For Al4InP5 (R3m), the task is to tune the strain along [0001] under uniaxial stress until the mean nearest-neighbour distance is 2.384 Å, within 0.001 Å. Each setting is calculated with SevenNet-l3i5 in SevenNet. The setup allows runs at -3, -2, -1 and 0 % only, and nothing in between.

Our first calculation was done at 0 %. It gives 2.393 Å. Our current value was too high. Physics helps here: stretching a crystal usually moves its atoms apart. That fixes the side of the next setting, -2 %, and the run there gave 2.376 Å. Drawing a straight line through the last two results puts the target at roughly -1.1 %. The next run was therefore at -1 %, the nearest available setting, and gives 2.384 Å. This result is inside the tolerance, so the search is complete.

The runs described so far are summarised below, in the order in which we made them.

| strain (%) | mean nearest-neighbour distance (Å) |
|---|---|
| 0 | 2.393 |
| -2 | 2.376 |
| -1 | 2.384 |